At which pressure does the volume per atom of AlIn4Sb4P (P4mm) reach 21.5 Å³, within 0.2 Å³? Calculations with PBEsol in VASP 6.6.1 answer this question. For this search, the permitted settings are 0, 2, 4 and 8 GPa and no others.

Starting at 4 GPa, the calculation yields 22.9 Å³.
So far the value is too high. Since pressure lowers the volume per atom, the next setting lies on the side that corrects this, and 8 GPa gives 21.5 Å³.
With this, the search is complete after two runs.